The exercise asked which of 10 films with (11-20) faces that contain palladium had a density of states near the Fermi level of 1.162 states/eV per atom, within 0.030 states/eV per atom. The density of states near the Fermi level was calculated with PBEsol in the unnamed plane-wave code, one candidate at a time.

The mean nearest-neighbour distance of each candidate was already known from earlier calculations and is listed below.

```
candidate           crystal structure                    film  mean nearest-neighbour distance (Å)
PdSe(11-20)                 NiAs type                   7.6 Å                                2.524
InCo3Ni3Pd2(11-20)                  –  8 Å, In at the surface                                2.400
BaPdAs(11-20)                       –  9 Å, Pd at the surface                                2.711
SrPdP(11-20)                 P6_3/mmc                  10.2 Å                                2.587
Pd2Te3(11-20)                     R-3                  10.6 Å                                2.644
Co3Ni3Pd2Pt(11-20)                  –  8 Å, Pt at the surface                                2.404
Ba2CoPdAs2(11-20)                   –  9 Å, Co at the surface                                2.625
CuAuPdSn2(11-20)                 P3m1                   6.7 Å                                2.632
CoNiPd(11-20)                    P3m1                   6.5 Å                                2.395
CoPd(11-20)                   WC type                   6.6 Å                                2.421
```

For films with (11-20) faces that contain palladium, earlier results indicated that a larger mean nearest-neighbour distance mostly went with a lower density of states near the Fermi level. We used this to choose among the candidates.

The search started with PdSe(11-20). Its density of states near the Fermi level was 0.573 states/eV per atom. The value lay below the target, so the search moved to a smaller mean nearest-neighbour distance. For CoNiPd(11-20), with 2.395 Å, the calculation gave 1.181 states/eV per atom. With the value inside the tolerance around the target of 1.162 states/eV per atom, this crystal was the answer, found after two runs.